# Searching among crystals that contain germanium for a crystal with a prescribed minimum direct gap

We search 12 crystals that contain germanium for a crystal with a minimum direct gap of 0.76 eV, accepting deviations up to 0.10 eV. Each candidate is calculated separately with PBE+D3(BJ) in CP2K.

Values of the mean nearest-neighbour distance from earlier calculations are available for all candidates and are listed below.

```
candidate,structure,mean nearest-neighbour distance (Å)
LiGeNO,Pca2_1,1.82
Si2Ge3SnN8,Pm,1.81
Mg4GeBr4,P-43m,2.73
Ge2N2O,Imm2,1.81
SiGeN2,R3m,1.82
SiGeO4,Cmmm,1.82
GeSn3S8,P2/m,2.53
MgGeAs2,I-42d,2.49
GeSnP2,R3m,2.41
GeSnO4,P-42_1m,1.95
SiGeO4,I4_1md,1.80
GeO2,C222_1,1.75
```

The choice of candidate follows a trend seen in earlier results for crystals that contain germanium: where the mean nearest-neighbour distance is larger, the minimum direct gap is mostly smaller.

For Si2Ge3SnN8, with which the search opens, the result is 2.23 eV. This is too high, so the next candidate should have a larger mean nearest-neighbour distance. We choose GeSnP2, whose mean nearest-neighbour distance is 2.41 Å, and obtain 0.75 eV. That agrees with the target of 0.76 eV closely enough, so this is the crystal in question, and the search stops.